Calculations with PBEsol in VASP 6.6.1 determine the pressure at which ZrHfSe2O2 (Pmm2) has a density of 6.876 g/cm³, to within 0.020 g/cm³. Runs are available only at 0, 2, 4, 6 and 8 GPa.

The search begins at 0 GPa, with a result of 6.512 g/cm³. Pressure raises the density. With the value too low, the next run uses 4 GPa and gives 6.758 g/cm³.

The last two runs, joined by a straight line, put the target near 5.9 GPa. The run at 6 GPa, the closest setting available, gives 6.873 g/cm³. The result lies within tolerance. Total: three runs.